At what biaxial strain in the (001) plane does the density of Si2GeO6 (C2) reach 2.93 g/cm³, to within 0.01 g/cm³? We answer this with rigid-ion Morse calculations in LAMMPS. Calculations are available only at 0, +0.8, +1.6 and +2.4 %, so the answer has to be one of these settings.

We begin at 0 % and obtain 3.02 g/cm³. +0.8 % is the next choice: the value is too high, and stretching a crystal usually lowers its density. It yields 2.97 g/cm³. Fitting a straight line to the last two runs puts the target at about +1.44 %. We take +1.6 %, as close as we can get, and find 2.93 g/cm³. This lies within the tolerance, so 2.93 g/cm³ counts as reached after three runs in total.